Task: among 8 crystals that contain mercury, find one with a band gap of 2.98 eV, within 0.07 eV. The band gap is calculated one candidate at a time with GLLB-SC in GPAW 26.7.0. The crystal structures were relaxed beforehand with PBEsol.

For all candidates, the mean atomic mass is available beforehand:

<table>
<tr><th>candidate</th><th>mean atomic mass (u)</th></tr>
<tr><td>ZnHg5Te6 (P1)</td><td>152.83</td></tr>
<tr><td>Mg5HgSe5S (Cm)</td><td>62.42</td></tr>
<tr><td>Zn2BeHgTe4 (C2)</td><td>106.35</td></tr>
<tr><td>Cd6HgPbSe8 (Pm)</td><td>107.13</td></tr>
<tr><td>Cd4Hg2SeS5 (P3m1)</td><td>90.84</td></tr>
<tr><td>Hg2Pb2SeS3 (P3m1)</td><td>123.84</td></tr>
<tr><td>Mg5HgTe2Se3S (Cm)</td><td>70.52</td></tr>
<tr><td>Ca2MgHgI2N2 (Cmm2)</td><td>73.36</td></tr>
</table>

The choice rests on earlier results for crystals that contain mercury. There, the band gap is mostly smaller where the mean atomic mass is higher. Starting with Cd4Hg2SeS5 gives 1.03 eV. Below target, so Mg5HgSe5S is chosen for its lower mean atomic mass of 62.42 u. It yields 3.02 eV. With this result, the crystal sought is identified.